Matching a set formation energy: survey of crystals of space group Cmm2

The task is to find which of 9 crystals of space group Cmm2 has a formation energy of −1.7101 eV/atom, to within 0.1000 eV/atom. The formation energy is calculated for one candidate at a time with PBEsol in Quantum ESPRESSO 7.5.

The volume per atom of each candidate is known from earlier calculations and is listed below.

| candidate | volume per atom (Å³) |
|---|---|
| Ti2TaVSe8 | 21.615 |
| Zr2SiGeO8 | 10.587 |
| AlGa3Sb2N2 | 18.388 |
| TaIr2WO8 | 11.154 |
| Zr2TiSiO8 | 10.819 |
| ZrCo5PtGe6 | 13.328 |
| AlGa3As2N2 | 16.206 |
| AlGa3P2N2 | 15.218 |
| ZrCo5IrGe6 | 13.233 |

In crystals of space group Cmm2, earlier calculations show the formation energy tending to be higher when the volume per atom is larger. Candidates are chosen with this in mind.

First candidate: ZrCo5IrGe6, giving a formation energy of −0.3799 eV/atom. The value exceeds the target. We therefore moved to Zr2SiGeO8, whose volume per atom is smaller at 10.587 Å³, and obtained −2.7564 eV/atom. The straight line through the two latest results meets the target at a volume per atom of about 11.752 Å³. Among the remaining crystals TaIr2WO8, with 11.154 Å³, is closest, and its result is −1.6423 eV/atom. This crystal fits the target, and the search stops here.